Task: find the strain along [110] under uniaxial stress at which ScAlN2 (P4/mmm) has a mean nearest-neighbour distance of 2.155 Å, give or take 0.001 Å. Each run uses PBE in VASP. The available settings are 0, +1.2, +2.4 and +3.6 %. No others can be run.

We start at 0 %. The result is 2.165 Å. The first setting was the outermost one available. Its value was too high. So the remaining choices all lie on one side. We try +1.2 % next and obtain 2.160 Å.

From the last two runs, a linear estimate gives roughly +2.4 %. The closest setting we can use is +2.4 %. There the value is 2.154 Å. The target is met, so the search finishes.